Search over biaxial strain in the (001) plane for a target density of Ba5In4Te4S7 (Imm2)

The aim was to find the biaxial strain in the (001) plane that brings the density of Ba5In4Te4S7 (Imm2) to 5.014 g/cm³, within 0.009 g/cm³. I calculated it with PBEsol in VASP. Calculations are possible at -1, 0, +1 and +2 % only, and at no other setting.

The first run, at −1 %, gives 5.137 g/cm³.

So far the value is too high. Since stretching a crystal usually lowers its density, I moved to +1 %, which gives 5.019 g/cm³. This is within the tolerance, so I ended the search here.